Task: set the number of layers so that the band gap of SnO (P4/nmm) is 3.1 eV, within 0.1 eV. Method: rev-vdW-DF2. Program: Quantum ESPRESSO 7.5. Calculations can be done at 1, 2, 3 and 5 layers and at no other setting.

Run 1 is at 2 layers. It gives 1.2 eV.
The value so far is too low. A second run follows at 1 layer, to see which way to go. Result: 3.0 eV.
The target 3.1 eV is met within the tolerance. The search ends here.